The question here is which of 11 crystals of space group I4mm reaches a formation energy of −1.734 eV/atom, give or take 0.090 eV/atom. We calculated the formation energy one candidate at a time, using PBEsol in VASP. For each candidate, the mean nearest-neighbour distance is known from previous calculations:

```
candidate	mean nearest-neighbour distance (Å)
GaAuSn	2.853
ZrHfPb3O7	2.154
VSiGe	2.578
Ge3TeSeS	2.600
AlCu2Ag2	2.568
Ca3HfCrO7	2.036
Zr2HfNb2N5	2.215
CaLa3In4	3.216
WSiS5	2.230
EuPtGe3	2.610
Ta4SeS3N4	2.280
```

To pick candidates, we used a trend from earlier results for crystals of space group I4mm. There, a larger mean nearest-neighbour distance mostly comes with a higher formation energy.

For Ca3HfCrO7, our first candidate, we get a formation energy of −2.897 eV/atom.

Since this is too low, the next candidate should have a larger mean nearest-neighbour distance. We chose AlCu2Ag2 (2.568 Å) and got −0.062 eV/atom.

Drawing a straight line through the two latest results, we expect the target near a mean nearest-neighbour distance of 2.254 Å. The closest remaining candidate is WSiS5 at 2.230 Å, which gives 0.133 eV/atom.

The result for WSiS5 is further from the target than before, which the rule of thumb did not predict. The mean nearest-neighbour distance is only part of the story, and the search goes on. We need a lower value and turn to ZrHfPb3O7, with a smaller mean nearest-neighbour distance of 2.154 Å. It returns −2.307 eV/atom.

The linear estimate from the last two results is a mean nearest-neighbour distance of about 2.172 Å. We chose Zr2HfNb2N5, the nearest of those left at 2.215 Å, and got −1.674 eV/atom.

That is close enough, so this is the one.